### Finding a crystal with a chosen density of states near the Fermi level among crystals of space group Cmmm that contain silicon

The task is to pick, from 8 crystals of space group Cmmm that contain silicon, a crystal whose density of states near the Fermi level is 0.57 states/eV per atom, give or take 0.01 states/eV per atom. Each candidate is calculated in turn with LDA, using GPAW. Before these calculations, the crystal structures had been relaxed with PBE. The following table gives the mean atomic mass of each candidate. These values are known before the search begins.

```
candidate  mean atomic mass (u)
TiTaSi2                   71.25
ZrTiSi2                   48.82
WMoSi2Ge2                 80.20
TiVSi2                    38.74
BaScInSi2                 70.66
HfTiSi2                   70.63
TiNbSi2                   49.24
TaWSi4                    79.52
```

Earlier calculations on crystals of space group Cmmm that contain silicon show a trend that guides our choice: crystals of this kind with a higher mean atomic mass mostly have a lower density of states near the Fermi level. The first candidate is HfTiSi2. Its density of states near the Fermi level comes out as 0.53 states/eV per atom. Since the value is too low, a crystal with a lower mean atomic mass is chosen next. This is TiNbSi2, with 49.24 u, and it gives 0.53 states/eV per atom. Too low, so next comes ZrTiSi2 with a lower mean atomic mass of 48.82 u, giving 0.56 states/eV per atom. This lies close enough to 0.57 states/eV per atom, so the search ends with this crystal after three runs.